The question is which biaxial strain in its plane gives CdI2 (single layer) a mean nearest-neighbour distance of 3.034 Å, allowing 0.002 Å. It is settled by r2SCAN calculations in VASP. The data cover the settings 0, +1, +2 and +3 % and no others.

The search begins at 0 %, with a result of 3.015 Å. It is known that stretching a crystal usually moves its atoms apart. With the current value too low, the next run uses +1 % and yields 3.025 Å. Drawing a straight line through the two latest results puts the target near +1.9 %. At +2 %, the nearest setting, the result is 3.035 Å. That result meets the target of 3.034 Å within the tolerance, so no further runs are needed.